**Reaching a set volume per atom in HfTa5C6 (P-3m1) by adjusting the strain along [0001] under uniaxial stress**

At which strain along [0001] under uniaxial stress does the volume per atom of HfTa5C6 (P-3m1) come to 11.356 Å³, within 0.010 Å³? Calculations with PET-OMat-S in UPET answer this. No values are stored for settings other than -2.4, -1.2, 0, +1.2 and +2.4 %.

The search opens with a run at 0 %, which gives 11.412 Å³. The value so far is too high. Since stretching a crystal usually gives it more volume, the next run uses -2.4 %, which gives 11.294 Å³. A straight line through the last two runs reaches the target at about -1.1 %. The nearest available setting is -1.2 %, which gives 11.355 Å³. This is within the tolerance, so the search ends here.